Selection of a crystal with a prescribed maximum zone-centre phonon frequency without LO shift from crystals of space group I4/mmm that contain gallium

This entry documents a search among 10 crystals of space group I4/mmm that contain gallium for a maximum zone-centre phonon frequency without LO shift of 190.12 cm⁻¹ (tolerance 20.00 cm⁻¹), evaluating candidates individually with PBEsol in VASP.

The volume per atom of each candidate is known from earlier calculations and is listed below.

```
candidate,volume per atom (Å³)
Al2Ga,16.465
YSc2GaN4,11.699
Y2GaN3,13.069
Al2GaN3,8.675
NaGa4,19.476
NaGa2,19.517
GaPb2,26.110
Cr2Ga,12.085
Y2Ga3N5,11.781
SrGa2Cd2,22.756
```

The choice of candidate is guided by earlier results for crystals of space group I4/mmm that contain gallium: where the volume per atom is larger, the maximum zone-centre phonon frequency without LO shift is mostly lower.

For Al2GaN3, the first crystal calculated, the maximum zone-centre phonon frequency without LO shift is 709.05 cm⁻¹. The value is above the target. Next comes a crystal with a larger volume per atom: NaGa2, at 19.517 Å³. Its result is 178.48 cm⁻¹. This crystal is the one that was sought, and the search ends here.